The target is a minimum direct gap of 6.987 eV for MgF2 (rutile), with a tolerance of 0.020 eV. The biaxial strain in the (110) plane is varied between runs, each calculated with rev-vdW-DF2 in VASP. The geometries on which these values rest were obtained by relaxation with r2SCAN. At settings other than 0, +1, +2 and +3 %, no runs could be done.

At 0 %, the first calculation yields 7.105 eV. Since the search began at an end of the range and the result there is too high, only one side of the range is left to examine. The calculation at +1 % gives 6.985 eV. The deviation from the target is now within the tolerance, and the search is concluded. The interpolated setting for exactly 6.987 eV is about +0.98 %.